For TiO2 (I4_1/amd), we searched for the biaxial strain in the (001) plane at which the volume per atom equals 11.414 Å³ to within 0.008 Å³, using r2SCAN as implemented in VASP. The setting can take only the values -3, -2, -1 and 0 %, and no other values were available for the calculations.

The search begins at 0 %, with a result of 11.470 Å³. At this point the value is too high. It is known that stretching a crystal usually gives it more volume. Following this, we chose -1 %, which gives 11.409 Å³. With this, the target of 11.414 Å³ is met within the tolerance, and the search is finished after two runs.